**ZnCO3 (R-3c): pressure required for a given effective hole mass**

This search determined the pressure at which the effective hole mass of ZnCO3 (R-3c) equalled 1.633 mₑ within 0.003 mₑ, using optB88-vdW in Quantum ESPRESSO 7.5. Structural relaxation had been carried out earlier with a different method, PBEsol. Only the settings 0, 5, 10, 15 and 20 GPa were open to calculation.

The first run, at 0 GPa, gave 1.713 mₑ. The value from the first run was too high, and that run had already used a setting at the limit of the range. This left settings on one side only. The run with 5 GPa gave 1.675 mₑ. The straight line through the two most recent results crossed the target near 10.5 GPa. At 10 GPa, the nearest available setting, the result was 1.647 mₑ.

The direction was right but the step too short, and a run further on, at 15 GPa, followed, giving 1.631 mₑ. With this value inside the tolerance, the search was complete after four runs. Interpolating between the runs, exactly 1.633 mₑ would have been reached at about 14.38 GPa.